I searched for the biaxial strain in the (001) plane that gives ScHf3Ti4Si8 (Pm) a volume per atom of 15.95 Å³, accepting a deviation of 0.04 Å³. All runs used PBEsol with the unnamed code. No settings other than 0, +0.8, +1.6 and +2.4 % can be used for the runs.

At 0 %, the calculation gives 15.70 Å³. At this point the result is too low. It is known that stretching a crystal usually gives it more volume, so the search moves to +1.6 %. This gives 16.07 Å³. Drawing a straight line through the two most recent points puts the target near +1.08 %, so the next run is at +0.8 %, the closest setting available, and it yields 15.88 Å³. Neither +0.8 % nor +1.6 % gives a result within the tolerance, although the target of 15.95 Å³ lies between their results and the two are neighbouring settings. The search therefore ends with no match. The better of the two is +0.8 %, at 15.88 Å³, and a straight line between the results would meet the target near +1.09 %.